Sifting through crystals that contain nitrogen for a given effective hole mass

The search here runs through 10 crystals that contain nitrogen, looking for an effective hole mass of 0.47 mₑ within 0.03 mₑ. Each candidate is calculated in turn with PBEsol, using FLEUR. Previous calculations supply the minimum direct gap for all of the candidates, collected here.

\begin{tabular}{lr}
\hline
candidate & minimum direct gap (eV) \\
\hline
Al5InN6 (P2/m) & 3.5 \\
ScAlInN3 (Imm2) & 2.1 \\
ScAl2GaN4 (P-42m) & 3.3 \\
Al5GaN6 (R3) & 3.7 \\
Al2InP2N (I-4m2) & 0.3 \\
Lu2InN3 (I4/mmm) & 0.4 \\
GaAlN2 (R3m) & 2.7 \\
InAlN2 (R3m) & 0.8 \\
YInN2 (P-4m2) & 1.5 \\
YGaN2 (R-3m) & 1.9 \\
\hline
\end{tabular}

Previous results offer a hint for crystals that contain nitrogen: where the minimum direct gap is larger, the effective hole mass is mostly larger too. Starting with Al5InN6, the calculation gives 0.87 mₑ. Above the target, then. Next in line is GaAlN2, chosen for its smaller minimum direct gap of 2.7 eV, and it gives 0.50 mₑ. This is the crystal the search was looking for, found after two runs.